The aim is to find the strain along [1-100] under uniaxial stress at which the mean nearest-neighbour distance of LiTaO3 (R-3c) comes to 1.983 Å, within 0.001 Å, using SevenNet-l3i5 calculations in SevenNet. The accessible settings are limited to -2.25, -1.5, -0.75 and 0 %, and no intermediate values can be run.

The search starts at 0 %, which gives 2.002 Å.

Because stretching a crystal usually moves its atoms apart, a value that is too high indicates which side to search next. The choice is -0.75 %, giving 1.998 Å.

This moved toward the target without reaching it, so -2.25 % is tried next and gives 1.983 Å.

The search is complete, since this value is within the tolerance.

For reference, the complete set of runs is collected here in the order they were made.

| strain (%) | mean nearest-neighbour distance (Å) |
|---|---|
| 0 | 2.002 |
| -0.75 | 1.998 |
| -2.25 | 1.983 |